To find which of 15 crystals of space group I-4m2 reaches a maximum zone-centre phonon frequency without LO shift of 236.59 cm⁻¹ within 20.00 cm⁻¹, the candidates are calculated one by one with PET-OMat-S in UPET. Values of the mean nearest-neighbour distance, known from earlier calculations, are collected below for all candidates.

| candidate | mean nearest-neighbour distance (Å) |
|---|---|
| ZrMnC | 2.0859 |
| TiNbCoSi2 | 2.4400 |
| AlGa2In2Sb5 | 2.7412 |
| NiPtGe | 2.4804 |
| Si2PbC3 | 1.9740 |
| TiPtRuSi2 | 2.4644 |
| YSc2InN4 | 2.2618 |
| Zn5TeSe2S2 | 2.4538 |
| NbAl2Ir | 2.7493 |
| AlGa2Sb3 | 2.6930 |
| AlSb2P3 | 2.5360 |
| Si7Pb3 | 2.5284 |
| In5SbP4 | 2.6192 |
| HfPdRuSi2 | 2.4818 |
| ScGeSbSe4 | 2.7512 |

For crystals of space group I-4m2, earlier results indicate that a larger mean nearest-neighbour distance usually comes with a lower maximum zone-centre phonon frequency without LO shift. The search uses this as a guide.

With TiPtRuSi2 as the first candidate, the result is 566.02 cm⁻¹. Too high a result points to a larger mean nearest-neighbour distance, and ScGeSbSe4, at 2.7512 Å, is calculated next, yielding 249.27 cm⁻¹. Since the result is close enough to the target of 236.59 cm⁻¹, this is the crystal sought, found after two runs.